### Candidates among crystals that contain zinc for a required formation energy

Which of 13 crystals that contain zinc has a formation energy of −0.370 eV/atom, within 0.080 eV/atom? The formation energy is calculated with r2SCAN in VASP, one candidate at a time.

For each candidate, the mean nearest-neighbour distance from earlier calculations is given in the table below.

\begin{tabular}{lr}
\hline
candidate & mean nearest-neighbour distance (Å) \\
\hline
Mg3ZnSe2S2 (Cmm2) & 2.43 \\
Mg3Zn5Te8 (Pm) & 2.68 \\
Zn3HgTeSe3 (Cm) & 2.51 \\
Zn3Te2Se (C222) & 2.60 \\
InGaZnO4 (R3m) & 1.99 \\
Mg3Zn2O5 (R-3m) & 2.10 \\
Mg2ZnCdSe4 (Cm) & 2.52 \\
Mg5ZnO6 (C2/m) & 2.10 \\
Zn3PtTeSe3 (P4/mmm) & 2.70 \\
MgZnCd2O4 (Pmmm) & 2.26 \\
Zn3HgS4 (P3m1) & 2.35 \\
Zn2Ge2SbAsP2 (P1) & 2.40 \\
Zn3Al2N4 (C2/c) & 1.87 \\
\hline
\end{tabular}

Among crystals that contain zinc, those with a larger mean nearest-neighbour distance have mostly been found to have a higher formation energy as well. The choice is guided accordingly. For Zn3HgTeSe3, the first candidate, a formation energy of −0.600 eV/atom is calculated. The value falls short of the target. Next, Mg2ZnCdSe4 is chosen for its larger mean nearest-neighbour distance (2.52 Å), and −1.126 eV/atom is obtained. Contrary to the rule of thumb, the result for Mg2ZnCdSe4 moved away from the target. The mean nearest-neighbour distance is therefore not a sufficient guide, and the search is continued. As the value lies below the target, Zn3PtTeSe3 is selected, having a larger mean nearest-neighbour distance of 2.70 Å. It gives −0.357 eV/atom. The target, −0.370 eV/atom, is met by this crystal, which is therefore the one sought.